At which biaxial strain in the (0001) plane does the strain normal to the plane of As (R-3m) come to 8.3 %, within 0.6 %? Calculations with r2SCAN+D3(BJ), carried out in VASP 6.6.1, are used to answer this. Calculations can be carried out only at the following settings: -2.4, -1.2, +1.2 and +2.4 %.

The first run, at +1.2 %, gives -1.8 %. The current value is too low. It is known that a crystal that is stretched in a plane usually gets thinner across it, so the search continues with -1.2 %, which yields 2.9 %. The last step went in the right direction but not far enough, so the next run is made further on, at -2.4 %. It gives 8.4 %. This lies within the tolerance of the target value, and no further runs are needed. Interpolated between the runs, the value 8.3 % itself lies at about -2.38 %.